### Searching crystals that contain potassium for a target band gap

The aim is to find a crystal among 11 crystals that contain potassium whose band gap is 1.63 eV, accurate to 0.10 eV. Candidates are run one at a time with r2SCAN+rVV10 in the unnamed plane-wave code.

Earlier calculations give the following mean nearest-neighbour distances for the candidates.

| candidate | mean nearest-neighbour distance (Å) |
|---|---|
| KTaO3 (Cmcm) | 2.02 |
| KCSN (Pbcm) | 1.73 |
| KNaMnCl6 (P312) | 2.42 |
| K2SnPbCl6 (P4/mmm) | 2.98 |
| K2PtCl4 (P4/mmm) | 2.56 |
| K2SnPbI6 (P4/mmm) | 3.34 |
| KLaTi2O6 (I-42m) | 2.08 |
| K5AgTe3 (P-62m) | 3.14 |
| K2CuCl4 (P4/mmm) | 2.53 |
| K3NaTe2O8 (P-3m1) | 2.03 |
| RbKAl2Cl8 (Cmmm) | 2.51 |

Previous results for crystals that contain potassium point to a trend: a larger mean nearest-neighbour distance mostly comes with a smaller band gap. The search follows this trend. The first candidate is K2CuCl4, and its band gap comes out as 0.75 eV. Too low, then, so we look for a smaller mean nearest-neighbour distance and pick KLaTi2O6 (2.08 Å). The result is 2.35 eV. The last two results, taken on a straight line, reach the target at a mean nearest-neighbour distance of approximately 2.28 Å. The candidate closest to this value is KNaMnCl6 (2.42 Å), for which the result is 1.70 eV. That matches the target of 1.63 eV, and the search stops after three runs.